Our goal is a lattice parameter b of 3.836 Å for TiAl6Ni (C2/m), within 0.006 Å, and the setting we can change is the pressure. We find it by running PBEsol calculations in VASP. Before we look for an answer, keep in mind that calculations can only be run at a fixed set of settings, namely 0, 2.5, 5 and 10 GPa.

We begin at 0 GPa. This first run gives 3.902 Å.
The value so far is too high. We know that pressure usually shortens the lattice parameters, so the next setting should lie on the side this points to. We try 5 GPa, which gives 3.835 Å.
Because this is within the tolerance, the search is finished after two runs.